LiZnAs (half-Heusler): adjusting pressure to reach a set lattice thermal conductivity at 300 K

To find the pressure at which the lattice thermal conductivity at 300 K of LiZnAs (half-Heusler) comes to 16.5 W/(m K) within 0.7 W/(m K), we ran PBEsol calculations in VASP. The possible settings were 0, 4, 8, 12 and 16 GPa, and runs were restricted to these.

A first run was made at 12 GPa and gave 17.8 W/(m K).

The value was above the target. Since the direction was not yet known, we tried 8 GPa next and got 14.2 W/(m K). No setting met the target. 8 GPa and 12 GPa are neighbours among the available settings and their results bracket 16.5 W/(m K), but neither was within the tolerance. The closest was 12 GPa, with 17.8 W/(m K). A straight line between the two results reaches the target at about 10.6 GPa.